# Search among crystals of space group R-3m for a crystal with a prescribed volume per atom

The aim was to identify, among 17 crystals of space group R-3m, a crystal whose volume per atom equals 12.9 Å³ to within 1.0 Å³. Calculations at the PET-OMat-S+D3(BJ) level were run with UPET for one candidate at a time.

The mean atomic mass was available for every candidate in advance and is tabulated below.

```
candidate     mean atomic mass (u)
NiBr2                           73
HfBrN                           91
ScInCu2O4                       44
Cs4MnAs2Cl12                    61
GaAgO2                          52
Bi2Se3                         131
La2GeI2                        121
TaAlO4                          45
Cs4ZrHfI12                     129
Sc3GaN4                         33
P2Se3                           60
As2Se3                          77
SiGe5N8                         36
Na2BrCl                         40
Sb2Se3                          96
In3NO3                          58
Mg7Te6Se                        72
```

The selection is guided by earlier results for crystals of space group R-3m, in which a higher mean atomic mass mostly went with a larger volume per atom.

1. The search was started with P2Se3. Its volume per atom was found to be 20.5 Å³.
2. The value exceeds the target. Accordingly, SiGe5N8, whose mean atomic mass is lower at 36 u, was calculated next and yielded 9.7 Å³.
3. Drawing a straight line through the previous two results pointed to a mean atomic mass of about 43 u. Among those left, ScInCu2O4 (44 u) was closest. Its result was 13.3 Å³.

The target of 12.9 Å³ is thus met within the tolerance, and the search is concluded after three runs.